## Minimum direct gap of NaH (rock salt) as a function of biaxial strain in the (001) plane, and where it meets the target

We want to know at which biaxial strain in the (001) plane the minimum direct gap of NaH (rock salt) comes to 4.56 eV, give or take 0.01 eV. The calculations were done with PBE in VASP. I should say that runs are possible at -1, 0, +1 and +2 % and at nothing in between.

The first run was at 0 %, with a result of 4.62 eV.
That is too high, and from one run alone it isn't clear which way to go, so the second run was at +2 %. It gave 4.56 eV.
This result is close enough to 4.56 eV, so no further runs are needed. The search took two runs in total.